**A screen of crystals of two elements for a chosen shear modulus**

Which of 15 crystals of two elements has a shear modulus of 129.25 GPa, within 4.00 GPa? To answer this, we run PET-MAD-S 1.6 calculations in UPET 0.3.1, one candidate at a time.

The following table shows the volume per atom of the candidates, which earlier calculations provide.

```
candidate            volume per atom (Å³)
Pd2Si (Pnnm)                       14.839
CdS (zinc blende)                  25.371
CaAl2 (P6/mmm)                     22.460
SiPb3 (R3m)                        35.717
AlN (wurtzite)                     10.407
Si3Ge (C2/m)                       20.755
ScCu2 (I4/mmm)                     14.919
MoO3 (ReO3 type)                   13.626
HfNb (Cm)                          20.203
Ga3Te4 (Fd-3m)                     29.009
Nb3Cu (Cmmm)                       16.569
BaPt2 (cubic Laves)                21.274
Nb2Mo3 (I4/mmm)                    16.636
Mg2Cu5 (I4/mmm)                    13.533
YP (P6_3/mmc)                      28.132
```

Earlier results show a trend for crystals of two elements. When their volume per atom is larger, their shear modulus is mostly lower, so I let this guide the choice. We begin the search with Si3Ge. Its shear modulus comes out as 52.22 GPa. With the result below the target, we turn to a smaller volume per atom. The candidate AlN has a volume per atom of 10.407 Å³ and gives 126.49 GPa. The search stops here, after two runs, because this crystal meets the target closely enough.